### Search among crystals of space group Pm for a target minimum direct gap

Task: find which of 11 crystals of space group Pm had a minimum direct gap of 2.400 eV, within 0.040 eV. The minimum direct gap was calculated with PBE0@PBE in GPAW, one candidate at a time. Geometry: relaxed with PBE+D3(BJ) prior to the calculations recorded here. Known beforehand, the mean atomic mass of each candidate is listed below.

```
candidate    mean atomic mass (u)
Sb4Se3SI4                   105.3
In4Se3S                      91.0
W2SeS3                       90.5
Al4Se3S                      47.1
GaIn3Se4                     91.3
Bi3SbTe3Se3                 136.8
GeSnSe2S2                    68.9
GeSn3Se3S5                   68.8
NbAlBr2N2                    51.3
Ga4Se3S                      68.5
GaIn3Se3S                    85.4
```

For crystals of space group Pm, earlier results showed mean atomic mass and minimum direct gap moving in opposite directions: where the mean atomic mass was higher, the minimum direct gap was mostly smaller. The candidates were chosen accordingly.

The first crystal calculated was In4Se3S, with a result of 1.694 eV.

Since the value was too low, the next candidate needed a lower mean atomic mass. Ga4Se3S, at 68.5 u, was run and gave 2.423 eV.

Its result lay within the tolerance, so this was the crystal looked for. The search ended after two runs.